Searching films that contain oxygen for a wanted electron affinity

This search covers 14 films that contain oxygen. The goal is an electron affinity of 4.330 eV, within 0.100 eV. Candidates are calculated one at a time with PBE in VASP 6.6.1.

Previous calculations provide the band gap for all candidates. They are listed in the following table.

| candidate | crystal structure | film | band gap (eV) |
|---|---|---|---|
| SiO2(100) | P4_2/mnm | 4.2 Å | 4.6 |
| Ba2CaMoO6(110) | Fm-3m | 9.0 Å | 1.9 |
| LuTaO4(010) | Pc | 10.2 Å | 4.6 |
| Bi2TeO2(101) | I4/mmm | 11.5 Å | 0.6 |
| Ba2SnO4(001) | I4/mmm | 20.2 Å | 2.3 |
| Lu2Sc2SO5(001) | – | 12 Å, S at the surface | 1.7 |
| Ti3S2O4(001) | – | 7 Å, S at the surface | 1.1 |
| Mg3ZnO4(11-20) | R-3m | 7.6 Å | 1.3 |
| ScHO2(010) | Pnma | 6.5 Å | 4.2 |
| Y2Si2SeO6(110) | – | 11 Å, Se at the surface | 3.9 |
| Na2TeO3(100) | Pma2 | 5.3 Å | 2.7 |
| LiInO2(001) | I4_1/amd | 4.8 Å | 0.6 |
| MgGaInO4(11-20) | R3m | 5.1 Å | 1.5 |
| KSbO3(11-20) | R-3 | 11.0 Å | 2.3 |

We know something about films that contain oxygen from earlier results. When their band gap rises, their electron affinity mostly falls. So a candidate with a larger band gap likely has a smaller electron affinity.

1. We start with LiInO2(001). The result is 4.646 eV.
2. The result is above the target. The next candidate should have a larger band gap. We take Ti3S2O4(001), whose band gap is 1.1 eV. It gives 5.797 eV.
3. With Ti3S2O4(001), the result moved in the wrong direction. The rule of thumb failed here. Other factors besides the band gap must matter. The search goes on. We are above the target. Next is Na2TeO3(100), with a larger band gap of 2.7 eV. Its result is 1.339 eV.
4. A straight line through the last two results puts the target at a band gap of about 1.6 eV. Of the remaining candidates, Lu2Sc2SO5(001) comes nearest, with 1.7 eV. It gives 4.158 eV.
5. A linear estimate from the last two results points to a band gap near 1.6 eV. The closest remaining candidate is MgGaInO4(11-20) (1.5 eV). The result is 4.306 eV.

This is the crystal we were looking for. The search stops here.